# Biaxial strain in the (001) plane needed for a target mean nearest-neighbour distance of Ni4SiGe3 (Pm)

Aim: find the biaxial strain in the (001) plane at which the mean nearest-neighbour distance of Ni4SiGe3 (Pm) reaches 2.3480 Å, within 0.0010 Å. Calculations with PBE in VASP 6.6.1 answer this. The available settings are -1, 0, +1 and +2 %. No other setting can be run.

The search starts at -1 %. The result is 2.3320 Å. Result so far: too low. From physics, stretching a crystal usually moves its atoms apart. The search therefore continues with 0 %, which gives 2.3382 Å. From the last two runs, a straight line puts the target at about +1.6 %. At +2 %, the closest setting, the run gives 2.3515 Å. Since the target lies between the results at 0 % and +2 %, the next run is at +1 %. It gives 2.3448 Å. The search ends without a match. The target 2.3480 Å lies between the results for +1 % and +2 %. These are neighbouring settings. Both results miss the tolerance. Setting +1 % comes closest, at 2.3448 Å. Linear interpolation gives about +1.5 %.